For ScAl2GaO6 (R3), the biaxial strain in the (10-10) plane is sought at which the band gap equals 4.287 eV to within 0.030 eV. The runs are done with LDA in VASP. The available settings are limited to 0, +1.2, +2.4 and +3.6 %.

A first calculation at 0 % yields 4.667 eV. With the extreme setting, the first result was too high. The search therefore continued on the one remaining side with +1.2 %, which gave 4.525 eV. A linear estimate points to roughly +3.2 %, so the next run is at the nearest setting, +3.6 %. It gives 4.020 eV. A straight line through the last two runs reaches the target at about +2.3 %. The nearest available setting, +2.4 %, gives 4.291 eV. This meets the target of 4.287 eV within the tolerance, and the search stops after four runs.